### Finding the biaxial strain in the (010) plane at which SiSnSe4 (C2) attains a chosen volume per atom

At what biaxial strain in the (010) plane does SiSnSe4 (C2) reach a volume per atom of 30.0 Å³, within 0.1 Å³? I addressed this with a series of PET-MAD-S 1.6 calculations in UPET. Calculations can be carried out only at the following settings: -4.5, -3, -1.5 and 0 %.

The initial calculation at 0 % resulted in 31.3 Å³. The value obtained so far was too high. Since stretching a crystal usually gives it more volume, I chose -1.5 % as the next setting, which gave 30.6 Å³. A straight line through the last two runs reaches the target at about -2.8 %. The nearest available setting is -3 %, which gave 30.0 Å³. With this value inside the tolerance, I stopped the search after three runs in total.